**Dependence of the minimum direct gap of TiSi2O6 (C2) on biaxial strain in the (001) plane**

The search described here concerns the biaxial strain in the (001) plane at which the minimum direct gap of TiSi2O6 (C2) attains 6.74 eV, allowing a deviation of 0.01 eV. It relies on calculations with GLLB-SC, run in GPAW. The calculations rest on crystal structures obtained beforehand by relaxation with PBE. The set of permitted settings comprises -3, -2, -1 and 0 % and nothing beyond these.

A first calculation is carried out at −3 % and returns 6.86 eV. A result above the target at the outermost setting leaves only one direction open for the search. The calculation proceeds to −1 %, which gives 6.78 eV. According to a linear estimate from the last two runs, the target lies at about 0.0 %. The calculation is carried out at 0 %, the nearest available setting, and produces 6.74 eV. With this result the target of 6.74 eV is met within the tolerance, and the search is complete.